Target: a maximum atomic spin moment of 3.852 μB, within 0.100 μB. Candidates: 10 films that contain platinum. Each is calculated in turn with PBE in VASP 6.6.1. The crystal structures were relaxed beforehand with PBEsol.

Known values of the density of states near the Fermi level, from earlier calculations:

```
candidate          crystal structure                     film  DOS within 0.2 eV of the Fermi level (states/eV per atom)
MnPt6Mo(111)                       –   9 Å, Mo at the surface                                                       0.79
CoNiPt2(110)                    Pmmm                    8.6 Å                                                       1.20
Co2PtRh(001)                       –   9 Å, Rh at the surface                                                       1.18
FeCo2Pt(001)                       –   9 Å, Fe at the surface                                                       0.95
MnCoNiPt(110)                      –   8 Å, Mn at the surface                                                       1.08
MnPt3(111)                Cu3Au type                    6.7 Å                                                       1.08
Co2PtSi(001)                       –   9 Å, Si at the surface                                                       1.09
Ti3Au2Pt(110)                      –   7 Å, Pt at the surface                                                       1.11
Fe3Co4Ni6Pt2(100)                  –  11 Å, Pt at the surface                                                       1.16
VPt3(100)                     I4/mmm                    7.7 Å                                                       1.12
```

For films that contain platinum, earlier results link a higher density of states near the Fermi level to a smaller maximum atomic spin moment in most cases, which helps pick the next candidate.

Starting with FeCo2Pt(001) gives 2.915 μB.

Since the value is too low, MnPt6Mo(111) is tried next for its lower density of states near the Fermi level of 0.79 states/eV per atom. It gives 3.862 μB.

This crystal meets the target of 3.852 μB, and the search ends after two runs.